### AlH3 (R-3c): setting mean nearest-neighbour distance by pressure

Target for AlH3 (R-3c): mean nearest-neighbour distance of 1.6442 Å, tolerance 0.0030 Å. The setting varied is pressure. Calculations use r2SCAN in GPAW 26.7.0. The grid of settings is fixed at 0, 5, 10, 15 and 20 GPa, so every run has to use one of these.

The starting run, at 0 GPa, yields 1.7092 Å. As pressure usually brings the atoms closer together, a value that is too high calls for a step toward 5 GPa. That run gives 1.6885 Å. A straight line through the last two runs reaches the target near 15.7 GPa. Nearest available setting 15 GPa gives 1.6580 Å. Straight-line estimate: 19.5 GPa. Next run at 20 GPa, the nearest available, returns 1.6457 Å. This is within tolerance of the target, so the search ends.

Below is each run from this entry, listed in the order it was made.

```
pressure (GPa),mean nearest-neighbour distance (Å)
0,1.7092
5,1.6885
15,1.6580
20,1.6457
```